**Target effective electron mass among crystals that contain calcium**

r2SCAN calculations in VASP, one candidate at a time, seek an effective electron mass of 0.39 mₑ (within 0.01 mₑ) among 12 crystals that contain calcium. Values of band gap for the candidates, taken from earlier calculations:

| candidate | band gap (eV) |
|---|---|
| BaCaHf2O6 (Fm-3m) | 4.22 |
| Ba2Ca2BiAsS (I4mm) | 0.80 |
| SrCaHf2O6 (Amm2) | 4.36 |
| Ca3ZnO4 (Pm-3m) | 1.67 |
| Ca2ScSbO6 (P4/mmm) | 2.16 |
| CaTeO4 (I4_1/a) | 2.93 |
| SrCaHf2O6 (Fm-3m) | 4.30 |
| NaCaYCu2S4 (P-42m) | 1.61 |
| Ca2NF (P-3m1) | 1.94 |
| CaZn3O4 (I-42m) | 1.92 |
| Ca2ZrSnO6 (I4/m) | 4.86 |
| CaY2Se4 (spinel) | 2.59 |

The choice is guided by earlier results for crystals that contain calcium: where the band gap is larger, the effective electron mass is mostly larger as well. The search starts with Ca3ZnO4, whose effective electron mass comes out as 0.23 mₑ. Too low. Next is CaTeO4, whose band gap is larger at 2.93 eV, giving 0.46 mₑ. By a straight line through the last two results, the target lies at a band gap of about 2.55 eV. CaY2Se4 (2.59 eV) is nearest and yields 0.51 mₑ. With CaY2Se4, the result moves away from the target despite its band gap. The search proceeds. Since the value is too high, the search moves to a smaller band gap: CaZn3O4 (1.92 eV), giving 0.28 mₑ. A straight line through the last two results puts the target at a band gap of about 2.24 eV. Of those left, Ca2ScSbO6 comes nearest (2.16 eV) and gives 0.38 mₑ. The result is within the tolerance, and this crystal is the one sought.